### Search over pressure for a target volume per atom of Al2O3 (C2/m)

Task: find the pressure at which Al2O3 (C2/m) has a volume per atom of 9.41 Å³ (tolerance 0.02 Å³). Calculations are run with PBEsol in GPAW. The available settings are limited to 0, 2.5, 5, 7.5 and 10 GPa.

At 0 GPa, 9.53 Å³ is obtained. Because pressure lowers the volume per atom, and the value obtained so far is too high, the search was moved to 5 GPa. This run gave 9.29 Å³. The linear estimate is about 2.5 GPa. Nearest setting: 2.5 GPa. Result: 9.41 Å³. The value is within the tolerance, and the search was stopped here, after three runs.